We look for a maximum zone-centre phonon frequency without LO shift of 188.4 cm⁻¹, within 10.0 cm⁻¹, among 14 crystals of space group P-3m1 that contain sulfur. Each candidate gets its own PET-OMat-S calculation in UPET.

The mean atomic mass is known for every candidate. It is given below:

```
candidate  mean atomic mass (u)
Zr2InS3                      66
Cs2BaZrS4                    78
SrAg2S2                      73
MgPb2Se2S                   105
Sn2PbS3                      90
Hf4BS2N                     100
Ag3Bi2PS6                    80
Cd2SnS3                      73
BaCa2S3                      52
CrAuS2                       78
Sn2PbSe2S                   106
Ti4BS2N                      35
Zr4BS2N                      57
Ba3SeS2                      93
```

The choice is guided by earlier results. For crystals of space group P-3m1 that contain sulfur, a higher mean atomic mass mostly means a lower maximum zone-centre phonon frequency without LO shift. The first candidate is Zr2InS3. Its maximum zone-centre phonon frequency without LO shift comes out at 363.6 cm⁻¹. The result is above the target, so we pick a crystal with a higher mean atomic mass. This is Sn2PbS3, with 90 u. It yields 222.5 cm⁻¹. A straight line through the last two results puts the target at a mean atomic mass of about 96 u. Of the remaining candidates, Ba3SeS2 comes nearest, at 93 u. It gives 223.4 cm⁻¹. Ba3SeS2 does not follow the rule of thumb. Its result lies further from the target. The mean atomic mass is clearly not the only factor, and the search goes on. Since the result is too high, the next choice is Hf4BS2N, with a higher mean atomic mass of 100 u. The calculation gives 597.2 cm⁻¹. Contrary to the rule of thumb, Hf4BS2N moved the result away from the target. The mean atomic mass does not account for everything. More candidates follow. Since the result is too high, the next choice is Sn2PbSe2S, with a higher mean atomic mass of 106 u. The calculation gives 183.1 cm⁻¹. Its result meets the target of 188.4 cm⁻¹. This crystal is the answer.